Which of 10 crystals that contain tellurium has a minimum direct gap of 0.439 eV, within 0.050 eV? We calculate the minimum direct gap for one candidate at a time, with optB88-vdW in CP2K 2026.2.

We already know the formation energy of every candidate from earlier calculations. Here they are.

```
candidate,structure,formation energy (eV/atom)
ZnPbTe2,P3m1,-0.39
Sc2Te2Se,R-3m,-1.50
KLaTe2,R-3m,-1.58
Bi4Te5Se,R-3m,-0.26
ZnHgPb6Te8,P2/m,-0.36
Mo2TeSe3,P3m1,-0.51
Sc2Ge2Te5,Cm,-0.73
SnTe,rock salt,-0.31
Ge4Te2SeS,P2/m,-0.20
Na2Cd3Te4,P-43m,-0.57
```

Earlier results for crystals that contain tellurium show that those with a higher formation energy mostly have a smaller minimum direct gap. We use this to guide the choice.

Candidate one is Mo2TeSe3. The calculation gives 0.888 eV.

This is too high. So we pick a crystal with a higher formation energy: Ge4Te2SeS, with −0.20 eV/atom. It gives 0.423 eV.

This crystal fits the target of 0.439 eV. We end the search here.